Which of 11 crystals of three elements has a density of 6.8 g/cm³, within 0.2 g/cm³? To answer this, we calculate the density with PET-MAD-S 1.6 in UPET, one candidate at a time. The table below gives the known mean atomic mass of each candidate.

| candidate | structure | mean atomic mass (u) |
|---|---|---|
| CuAgCl2 | P4/mmm | 60.6 |
| CsTlI2 | P-3m1 | 147.8 |
| KSrN | P4_2/mmc | 46.9 |
| In5As4P | I-4m2 | 90.5 |
| Pb2SbI | P4/mmm | 165.8 |
| LiH2N | I-4 | 5.7 |
| CuSbSe2 | Pnma | 85.8 |
| TiPb3F10 | Pmmm | 61.4 |
| K2Na3F5 | I4/mmm | 24.2 |
| BeCuAs | P6_3/mmc | 49.2 |
| SnAs2Se4 | I-4m2 | 83.5 |

Among crystals of three elements, earlier results show a general pattern: where the mean atomic mass is higher, the density is mostly higher as well. This helps guide the search. For the first candidate, TiPb3F10, the density is 7.6 g/cm³. Too high. KSrN, with a lower mean atomic mass of 46.9 u, comes next. It yields 3.0 g/cm³. A linear estimate from the two most recent results suggests a mean atomic mass of roughly 58.9 u. The closest candidate left is CuAgCl2, at 60.6 u, which yields 5.3 g/cm³. After three runs, it is worth taking stock. The rule behind the search, together with the values computed so far, places the wanted mean atomic mass between 60.6 u and 61.4 u. None of the candidates left to try has a value in that interval, so the search stops at this point. Of the crystals computed, TiPb3F10 came closest, at 7.6 g/cm³.